For AgI (rock salt) I looked for the biaxial strain in the (001) plane that gives a density of 7.21 g/cm³, accepting a deviation of up to 0.01 g/cm³. The calculations were done with PBEsol in VASP. The settings open to me are -0.8, 0, +0.8 and +1.6 %. Nothing in between can be run.

The first run, at 0 %, gives 7.28 g/cm³.

Status: the value is too high. From physics, stretching a crystal usually lowers its density. I therefore ran +0.8 % next, which returned 7.21 g/cm³. With 7.21 g/cm³ at +0.8 %, the target of 7.21 g/cm³ is met.